A search over crystals of three elements for a set minimum direct gap

The task is to find, among 13 crystals of three elements, a crystal whose minimum direct gap is 1.2 eV. A deviation of 0.1 eV is allowed. The calculations use WC in GPAW 26.7.0, one crystal after another. Earlier calculations give the volume per atom of each candidate. They are listed below.

| candidate | structure | volume per atom (Å³) |
|---|---|---|
| RuTeSe | Pmn2_1 | 20.253 |
| KNbO3 | P4mm | 12.789 |
| PbZrO3 | cubic perovskite | 14.120 |
| ZnCdSe2 | P-4m2 | 25.056 |
| FeTeSe | Pmn2_1 | 18.250 |
| YAl2N3 | P-3m1 | 10.300 |
| ScBO3 | R-3c | 9.933 |
| Zr3HfO8 | P-4m2 | 11.001 |
| TiSi3C4 | Amm2 | 11.020 |
| CdPbS2 | R-3m | 22.498 |
| Rb2PdBr6 | Fm-3m | 30.747 |
| Zn4SeS3 | P3m1 | 19.936 |
| BaIF | P4/nmm | 27.988 |

What do earlier results tell us? For crystals of three elements, the minimum direct gap is mostly smaller when the volume per atom is larger. We pick candidates with this in mind.

The search begins with ZnCdSe2, which gives 0.7 eV. The value falls short of the target. Next is CdPbS2, with a smaller volume per atom, namely 22.498 Å³. The calculation gives 1.0 eV. Draw a straight line through the last two points. It meets the target near a volume per atom of 20.793 Å³. The closest remaining candidate is RuTeSe (20.253 Å³). The result is 1.1 eV. The search ends here, since this crystal is the one we looked for.